## Candidates among crystals of three elements for a required shear modulus

A shear modulus of 52.08 GPa, to within 2.00 GPa, is sought among 9 crystals of three elements. One candidate at a time is calculated with PBEsol in VASP.

Values of the volume per atom are available for all candidates from earlier calculations. They are set out in the following table.

| candidate | structure | volume per atom (Å³) |
|---|---|---|
| CaPbCl4 | R-3m | 25.940 |
| Sr4Te3S | Pm-3m | 34.033 |
| ZrTiAg | P4/nmm | 18.464 |
| Al5Sb3As2 | I-4m2 | 26.651 |
| TiPdSn | half-Heusler | 19.198 |
| GaAlSb2 | R-3m | 23.233 |
| Rb3KF4 | Pm-3m | 21.326 |
| Ta2MoB6 | R-3m | 8.930 |
| MgAgP | P4/nmm | 17.265 |

Among crystals of three elements, those with a larger volume per atom have mostly been found to have a lower shear modulus. The choice is guided accordingly.

1. Starting with GaAlSb2, the result is 17.96 GPa.
2. Too low a value calls for a smaller volume per atom, and TiPdSn, with 19.198 Å³, is calculated next, yielding 52.77 GPa.

The crystal looked for is thus identified, its result matching the target of 52.08 GPa.